# Which pressure brings the density of Ti3InN (Pm-3m) to its target value

For Ti3InN (Pm-3m) we set out to find the pressure at which its density reaches 6.44 g/cm³, within 0.02 g/cm³, by calculation with PBEsol in the unnamed code. Our runs are restricted to -2, -1, 0, 0.3, 0.7, 1.5, 3, 5, 7.5 and 10 GPa, which means any answer must come from among these points.

The first run, at 0 GPa, gave 6.33 g/cm³. The value obtained so far was too low, and since pressure raises the density, the search moved to 5 GPa, which gave 6.51 g/cm³. The last two runs, joined by a straight line, point to about 3.06 GPa. At 3 GPa, the nearest setting we could use, the calculation gave 6.44 g/cm³. That is close enough to the target of 6.44 g/cm³, and no further runs were needed.